Choosing pressure to set the volume per atom of Al3Ga3Sb2N4 (P3m1)

Question: what pressure gives Al3Ga3Sb2N4 (P3m1) a volume per atom of 15.2 Å³, within 0.1 Å³? The runs below use rev-vdW-DF2 as implemented in VASP. The settings I can compute are limited to 0, 2, 4 and 8 GPa.

Run one, at 0 GPa: 15.7 Å³. Result so far: too high. It is known that pressure lowers the volume per atom, which points to 4 GPa. That run gives 14.9 Å³.

From a straight line through the last two points, the target lies at roughly 2.5 GPa. I use 2 GPa and get 15.2 Å³. The value is close enough to 15.2 Å³, so I end the search after three runs.